Aim: find the biaxial strain in the (0001) plane at which Sb2S3 (R-3m) has a maximum zone-centre phonon frequency without LO shift of 281 cm⁻¹, within 2 cm⁻¹. Calculations with PBE+D3(BJ) in VASP. Settings that can be run are limited to -2.4, -1.2, 0, +1.2 and +2.4 %.

First run at 0 %: 289 cm⁻¹. With the value too high and only one run so far, the next run is at -2.4 %. It gives 306 cm⁻¹.

A straight line through the last two runs reaches the target at about +1.1 %. Nearest available setting +1.2 %: 281 cm⁻¹. That meets the target 281 cm⁻¹ within tolerance. Search stopped after three runs.